The question here is which share of C replaced by N gives Hf2NbVC4 (Pmmm) a lattice parameter c of 6.293 Å, within 0.003 Å. It is answered by a series of PBEsol calculations in Quantum ESPRESSO. Calculations are available only at the settings 0, 6.25, 12.5 and 25 %.

The search begins at 0 %, where the result is 6.311 Å. First run: extreme setting, value too high. Only the settings on one side remain, so 12.5 % comes next. Result: 6.277 Å. A straight line through the last two runs reaches the target at about 6.6 %. The nearest available setting is 6.25 %, which gives 6.292 Å. This meets the target of 6.293 Å within the tolerance, and the search concludes after three runs.